Among 13 crystals that contain scandium, the aim is to find a crystal with a Young's modulus of 328 GPa, within 10 GPa. Each candidate is calculated in turn, using PET-OMat-S in UPET.

As a starting point, the workflow draws on earlier calculations of the volume per atom, listed here for every candidate.

```
candidate    structure  volume per atom (Å³)
Y3ScHg4          Im-3m                 24.92
Li2ScVRh4         R-3m                 13.86
ScZrPt4          F-43m                 17.65
ScGa2InN4           Pm                 13.45
ScTaPd2Ge2         R3m                 18.76
Y3ScAu4          Im-3m                 22.52
ScAl3In2N6        P31m                 13.02
MgScAg2        Heusler                 19.31
CaMg4Sc          P-6m2                 25.67
ScAl2InN4         R-3m                 10.34
Sc7GaN8           P2/m                 11.35
Sc3AlGa4S12         R3                 19.81
ScHfCo2          Pm-3m                 15.58
```

For crystals that contain scandium, a larger volume per atom has mostly been found together with a lower Young's modulus in earlier results. The search uses this to decide which candidate to calculate next.

1. The first calculation, for CaMg4Sc, yields 46 GPa.
2. Since the result lies below the target, a crystal with a smaller volume per atom is taken next: Sc7GaN8, at 11.35 Å³, which gives 323 GPa.

This crystal satisfies the target within the tolerance, which ends the search after two runs.